**Locating a prescribed minimum direct gap within crystals that contain hafnium**

Which of 10 crystals that contain hafnium has a minimum direct gap of 0.459 eV, within 0.100 eV? The minimum direct gap is calculated with rev-vdW-DF2 in CP2K, one candidate at a time. The table lists the volume per atom of every candidate, taken from earlier calculations.

```
candidate	volume per atom (Å³)
ZrHf3Se8 (C2/m)	25.4
ZrHfO4 (P2_1/c)	12.6
HfPbO3 (cubic perovskite)	14.1
ZrHfSe4 (P2/c)	25.5
Hf3PbO8 (Immm)	12.9
HfSn2Se3S3 (P3m1)	24.5
ZrHfO4 (C2/m)	13.9
HfPtSe2S2 (P2/m)	22.0
SrHfN2 (R-3m)	14.3
ZrHfS4 (I-4m2)	22.9
```

Earlier results for crystals that contain hafnium show that those with a larger volume per atom mostly have a smaller minimum direct gap. This guides the choice of candidates.

First, HfSn2Se3S3 is calculated. Result: 0.826 eV. Too high. A crystal with a larger volume per atom is chosen, ZrHfSe4 (25.5 Å³), and gives 0.516 eV. The crystal meets the criterion, so no further candidate is needed. Total: two runs.